# Reaching a chosen density in SrO (CsCl type) by adjusting the pressure

We determine the pressure at which the density of SrO (CsCl type) reaches 6.59 g/cm³ within 0.04 g/cm³, using r2SCAN calculations in VASP 6.6.1. Within this study, simulations are restricted to 0, 5, 10, 15 and 20 GPa.

A first calculation at 0 GPa returns 5.72 g/cm³. The value so far is too low. Since pressure raises the density, the next run uses 5 GPa and gives 5.98 g/cm³. The linear estimate from the last two runs is about 16.7 GPa. At 15 GPa, nearest to it, the result is 6.41 g/cm³. Next comes 20 GPa, the setting closest to the linear estimate of about 19.2 GPa. It gives 6.59 g/cm³. This value is within the tolerance, and the search stops here after four runs.